Among 11 crystals that contain aluminium, we look for one with a band gap of 1.08 eV, within 0.10 eV. The band gap is calculated for one candidate at a time with PBE in CP2K. The table below gives the mean nearest-neighbour distance for each candidate, taken from earlier calculations.

| candidate | mean nearest-neighbour distance (Å) |
|---|---|
| YAlO3 (cubic perovskite) | 2.01 |
| Sc3AlN4 (R-3m) | 2.19 |
| ZrAl2PbO6 (Imm2) | 1.99 |
| AlInO3 (R3) | 1.97 |
| AlAg (P3m1) | 2.78 |
| TiNbAl3NiRu4 (Amm2) | 2.58 |
| Al3InAs4 (P-43m) | 2.51 |
| LaTiAlSnO6 (F-43m) | 2.09 |
| YAlSe3 (R3c) | 2.61 |
| Al4Bi2O9 (Pbam) | 1.88 |
| Al3Mo3Si2Ge (C2) | 2.59 |

For crystals that contain aluminium, earlier results suggest a useful rule: where the mean nearest-neighbour distance is larger, the band gap is mostly smaller. This helps decide which candidate to try.

Starting with ZrAl2PbO6, we find a band gap of 2.36 eV.

Too high, so we move to a larger mean nearest-neighbour distance. The choice is Al3InAs4, whose mean nearest-neighbour distance is 2.51 Å, and its result is 1.13 eV.

That result lies within the tolerance, which makes this crystal the one being sought. The search ends after two runs.